**How the biaxial strain in the (110) plane controls the volume per atom of CsCl (CsCl type)**

Using PBE in Quantum ESPRESSO 7.5, we look for the biaxial strain in the (110) plane that brings the volume per atom of CsCl (CsCl type) to 37.7 Å³, within 0.1 Å³. What we have to work with is a fixed set of settings, namely -0.75, 0, +0.75 and +1.5 %.

Beginning at 0 %, the result is 37.0 Å³. The value so far is too low, and since stretching a crystal usually gives it more volume, the next setting to try is +0.75 %, which gives 37.4 Å³. The linear estimate from the last two runs is about +1.31 %. We take +1.5 %, as close as we can get, which gives 37.7 Å³. So we have hit the target of 37.7 Å³ within the tolerance, and it took three runs in total.